A crystal with a band gap of 1.4 eV, within 0.1 eV, was searched for among 13 crystals that contain gallium. To this end, the band gap was computed with GPAW, using PBEsol+D3(BJ), for one candidate at a time. The structures used here were obtained from a preceding relaxation with PBE+D3(BJ). Values of the mean atomic mass, available for all candidates beforehand, are collected below.

```
candidate      structure  mean atomic mass (u)
Ga2In2TeSeS2        P3m1                  80.0
GaTeCl              Pnnm                  77.6
GaN            rock salt                  41.9
GaTlSeS            P-6m2                  96.3
Ga2Ag2Se3S          P3m1                  78.0
GaS               P6_3mc                  50.9
Ga2In2Te3S           R3m                  98.0
GaSe                 R3m                  74.3
Ga2In2Se3S          P3m1                  79.8
Al2GaIn3Se4S2         Cm                  70.7
Ga3In3Se4S2           Cm                  77.8
GaBiTeSe2            R3m                 112.8
GaIn3Se3S             Pm                  85.4
```

Candidates were selected with the help of earlier results for crystals that contain gallium, which show that a higher mean atomic mass mostly coincides with a smaller band gap.

1. The first candidate was GaTlSeS, for which a band gap of 0.0 eV was obtained.
2. The result lay below the target. Accordingly, a candidate with a lower mean atomic mass was selected, namely GaS (50.9 u), which gave 1.4 eV.

This crystal is therefore the one that was sought, and the search was ended.